# Screening sheets that contain tin by minimum direct gap

Using r2SCAN+D3(BJ) in VASP, we calculate the minimum direct gap of candidates from a set of 12 sheets that contain tin, one at a time, until one lies within 0.090 eV of 1.593 eV. From earlier calculations we already know the mean nearest-neighbour distance of every candidate. The values are collected here:

```
candidate           form  mean nearest-neighbour distance (Å)
HfSn2S6         2 layers                               2.5514
ZrPtSn2Se8      2 layers                               2.5814
ZrSnS4      single layer                               2.5564
HgSnSe2     single layer                               2.6768
SnO2            5 layers                               2.0945
Hf2SnS6         2 layers                               2.5207
PtSnS4      single layer                               2.4228
SnSe2       single layer                               2.7117
SnPbI6          2 layers                               2.9303
ZnSn3O4     single layer                               2.0830
FeSn2C6N6   single layer                               1.3473
HfSn2SeS5       2 layers                               2.5617
```

The choice is guided by what earlier results show for sheets that contain tin: where the mean nearest-neighbour distance is larger, the minimum direct gap is mostly smaller.

For SnPbI6, the first crystal we try, the result is 1.140 eV. Since the result is too low, the next candidate should have a smaller mean nearest-neighbour distance. We take SnSe2 (2.7117 Å) and get 1.460 eV. Drawing a straight line through the last two points, we expect the target near a mean nearest-neighbour distance of 2.6208 Å. We pick ZrPtSn2Se8 (2.5814 Å), the nearest remaining, and get 0.695 eV. The result for ZrPtSn2Se8 breaks the rule of thumb, a reminder that the mean nearest-neighbour distance is not the only factor. The search continues. We are below the target. The next crystal, ZnSn3O4, has a smaller mean nearest-neighbour distance (2.0830 Å) and gives 2.968 eV. A straight line through the last two results puts the target at a mean nearest-neighbour distance of about 2.3845 Å. Among the remaining candidates, PtSnS4 comes nearest (2.4228 Å), and it gives 1.991 eV. From a straight line through the last two results, the target should sit at a mean nearest-neighbour distance of about 2.5612 Å. HfSn2SeS5, with 2.5617 Å, is the nearest remaining candidate and gives 1.579 eV. HfSn2SeS5, with 1.579 eV, meets the target of 1.593 eV. That took six runs.